Runs with LDA in SIESTA 5.4.2 are used to determine the strain along [001] under uniaxial stress at which SnO (P4/nmm) has a volume per atom of 17.125 Å³, within 0.020 Å³. Results can only be obtained for 0, +0.8, +1.6 and +2.4 %.

At +1.6 %, the first calculation gives 17.177 Å³.

At this stage the result is too high. It is known that stretching a crystal usually gives it more volume, so the search moved to +0.8 %, which gave 17.060 Å³.

The search ends without a match. Settings +0.8 % and +1.6 % are neighbours whose results bracket 17.125 Å³, yet both fall outside the tolerance. Of the two, +1.6 % comes closest at 17.177 Å³. Linear interpolation puts the target at roughly +1.24 %.